Share of Te replaced by Se as a means of adjusting the lattice parameter c of InBi2SbTe6 (Cm)

We searched for the share of Te replaced by Se at which the lattice parameter c of InBi2SbTe6 (Cm) equals 7.493 Å to within 0.020 Å. All runs used PBE+D3(BJ) as implemented in VASP. Calculations are available only at 0, 33.3, 50, 83.3 and 100 %.

At 100 %, the first calculation gave 7.078 Å. At the end of the range, the first run fell short of the target. This leaves only settings on one side as candidates. We therefore turn to 83.3 %. It gives 7.143 Å. The last step went the right way but not far enough, so the next run was at 50 %, further on. It gave 7.313 Å. A straight line through the last two runs reaches the target at about 15 %. The nearest available setting is 0 %, which gave 7.480 Å. This lies within the tolerance of the target value. No further runs are needed.

The table that follows reports each run in the order of calculation.

```
share replaced (%)  c (Å)
100                 7.078
83.3                7.143
50                  7.313
0                   7.480
```